At which biaxial strain in the (100) plane does the density of Sr3SiO (Imma) come to 3.934 g/cm³, within 0.005 g/cm³? We answer this with calculations using r2SCAN in VASP 6.6.1. We restrict the calculations to the settings -0.5, 0, +0.5 and +1 %, since the setup admits no others.

We start at 0 % and obtain 3.966 g/cm³. The current value is too high. Since stretching a crystal usually lowers its density, the search moves to +1 %, which gives 3.906 g/cm³. A straight line through the two latest runs points to about +0.53 %. The closest available setting, +0.5 %, returns 3.936 g/cm³. This lies within the tolerance, and the search ends after three runs.